Aim: find the biaxial strain in the (001) plane at which the volume per atom of NiPdGe2 (P2_1/m) reaches 15.181 Å³, within 0.010 Å³. Calculations with PBE in VASP answer this. Only the settings -1, -0.5, 0, +0.5 and +1 % can be computed.

The first run, at +0.5 %, gives 15.263 Å³. The value so far is too high. Since stretching a crystal usually gives it more volume, the next setting is −0.5 %. It gives 15.145 Å³. From the last two runs, a straight line puts the target at about −0.19 %. At 0 %, the closest setting, the run gives 15.204 Å³. No setting meets the tolerance. The neighbouring settings −0.5 % and 0 % give results on either side of 15.181 Å³. Neither is close enough. The closest is 0 %, with 15.204 Å³. A straight line between the two results reaches 15.181 Å³ at about −0.19 %.